The task was to find, by calculation with HSE06@PBE in GPAW 26.7.0, the biaxial strain in the (001) plane at which BaLaPbPO6 (F-43m) has a minimum direct gap of 4.42 eV within 0.01 eV. These values were computed on structures that had already been relaxed with PBEsol. I should say that runs are possible at 0, +1, +2 and +3 % and at nothing in between.

The first run was at 0 %, with a result of 4.49 eV.

The first run was at one end of the available settings, and its result came out too high. That leaves only the settings on one side, so the next run used +1 %, which gives 4.42 eV.

With 4.42 eV at +1 %, the target is met. In all, this took two runs.